For In4As3P (Pmm2), the biaxial strain in the (001) plane is varied until the mean nearest-neighbour distance reaches 2.656 Å within 0.002 Å. All runs use PET-OMat-S in UPET 0.3.1. Only the settings 0, +1.2, +2.4 and +3.6 % are supported for runs.

Starting at 0 %, the run returns 2.634 Å. The result is too low, and because stretching a crystal usually moves its atoms apart, the search moves to +2.4 %. This run gives 2.655 Å. That lies within the tolerance, which ends the search.